### Selection from crystals that contain palladium by maximum atomic spin moment

For 13 crystals that contain palladium, the aim was to find one with a maximum atomic spin moment of 3.53 μB, within 0.10 μB. The maximum atomic spin moment was obtained one candidate at a time, with PBEsol in FLEUR MaX-R8.1. Before these calculations, the structures were relaxed with PBE.

For each candidate the density of states near the Fermi level was known beforehand from earlier calculations, as shown in the following table.

```
candidate   structure  DOS within 0.2 eV of the Fermi level (states/eV per atom)
NiPd             P3m1                                                      1.691
Fe3Pd      Cu3Au type                                                      1.133
MnCoPdPt         Pmm2                                                      0.871
Co3Pd           P-6m2                                                      1.045
CoPd             R-3m                                                      1.162
Fe2Pd            Fmmm                                                      0.872
Fe2CoPd        P4/mmm                                                      0.708
MnFePd6        P4/mmm                                                      0.760
MnPd4          I4/mmm                                                      1.178
FeCoPd2         F-43m                                                      1.046
CoPd        CsCl type                                                      1.693
Fe3Co2Pd         Cmmm                                                      1.002
Ni4Pd            Immm                                                      1.722
```

Earlier results for crystals that contain palladium show that those with a higher density of states near the Fermi level mostly have a smaller maximum atomic spin moment, and this was used to guide the choice of candidates. The search was started with Ni4Pd, which gave 0.73 μB. Too low a result was obtained, and the next candidate, MnFePd6, was picked for its lower density of states near the Fermi level of 0.760 states/eV per atom. Its result is 3.84 μB. A linear estimate from the last two results places the target at a density of states near the Fermi level of about 0.856 states/eV per atom. The nearest remaining candidate is MnCoPdPt, at 0.871 states/eV per atom, which gave 3.58 μB. This agrees with the target of 3.53 μB within the tolerance, and the search was concluded with this crystal. In total, three runs were made.